# A worked example: the minimum direct gap of MgO (rock salt) as a function of the pressure

In this example, the question is at which pressure the minimum direct gap of MgO (rock salt) reaches 6.564 eV, within 0.010 eV. To answer it, we run calculations with HSE06@PBE in GPAW. Before these calculations, the crystal structures had been relaxed with PBEsol. For this question, the allowed settings are 0, 1.5, 3 and 4.5 GPa. A run at any other setting is not possible.

As a first run, we take 0 GPa. This gives 6.467 eV.

With the first run at the end of the range and its value too low, the settings on one side are all that is left. The run with 1.5 GPa gives 6.567 eV.

Since this lies within the tolerance, no further runs are needed.

For a finer answer, interpolation between the runs puts exactly 6.564 eV at roughly 1.45 GPa.